## Finding the pressure at which Ta3NbO10 (Pm) reaches a chosen effective hole mass

This part asks at which pressure the effective hole mass of Ta3NbO10 (Pm) comes to 1.88 mₑ, with a tolerance of 0.01 mₑ. To answer this, calculations were run with PBEsol in the unnamed code. No settings other than 0, 5, 10, 15 and 20 GPa can be used in the calculations.

The search starts at 0 GPa, where the result is 2.08 mₑ.

Since the first result was too high and it came from the setting at the very end of the range, the search had to move in the only direction left. This led to 5 GPa, which gave 2.01 mₑ.

A linear estimate from the last two runs gives about 14.3 GPa. The next run is therefore made at 15 GPa, the nearest available setting, and gives 1.88 mₑ.

Since this lies within the tolerance, no further runs are needed.